Matching a wanted maximum zone-centre phonon frequency without LO shift within crystals of space group R3m

We look for a crystal with a maximum zone-centre phonon frequency without LO shift of 661 cm⁻¹, give or take 20 cm⁻¹, among 11 crystals of space group R3m. Each candidate is calculated in turn with PET-OMat-S in UPET. The candidates and their bulk modulus, as known from earlier calculations, are these:

| candidate | bulk modulus (GPa) |
|---|---|
| Nb3V3Ru2 | 209.55 |
| YZnFeO4 | 143.90 |
| MgGeSeS | 54.68 |
| AlGa4P4N | 84.52 |
| GaInBiAs | 40.74 |
| ZrHfWMo3 | 193.63 |
| Al4As3P | 70.86 |
| AlFe4Pd2Bi | 109.69 |
| LuCoNiO4 | 140.47 |
| CuGeTeS | 66.76 |
| Li3Ti2Ir3B | 140.89 |

Among crystals of space group R3m, a higher bulk modulus mostly goes with a higher maximum zone-centre phonon frequency without LO shift, according to earlier results. This guided which candidate to try next. The first candidate is Al4As3P, and its maximum zone-centre phonon frequency without LO shift comes out as 427 cm⁻¹. Since the value is too low, the next choice is Li3Ti2Ir3B, with a higher bulk modulus of 140.89 GPa. Its result is 699 cm⁻¹. A linear estimate from the last two results gives a bulk modulus of about 131.11 GPa. The closest remaining candidate is LuCoNiO4, at 140.47 GPa. It gives 648 cm⁻¹. This is within the tolerance of the target value, so this crystal is the one we wanted and no further candidates need to be checked.